**Worked example: which pressure yields the wanted band gap for ZrHfO4 (P-4m2)**

Our target is a band gap of 4.727 eV for ZrHfO4 (P-4m2), with a tolerance of 0.006 eV. The quantity to vary is the pressure. Calculations are done with r2SCAN in GPAW. Before these calculations, all structures had been relaxed with PBEsol. Only the settings 0, 4, 8, 12 and 16 GPa are available for the calculations.

At 0 GPa, the calculation gives 4.843 eV.

The first setting lies at the end of the range. Its value is too high. So the search continues on the one side that is left, with 4 GPa. This gives 4.808 eV.

A straight line through the last two runs reaches the target at about 13.3 GPa. The nearest available setting is 12 GPa. It gives 4.751 eV.

A linear estimate from the last two runs gives about 15.4 GPa. The nearest setting we can use is 16 GPa. There the value is 4.729 eV.

The tolerance is met. The search took four runs.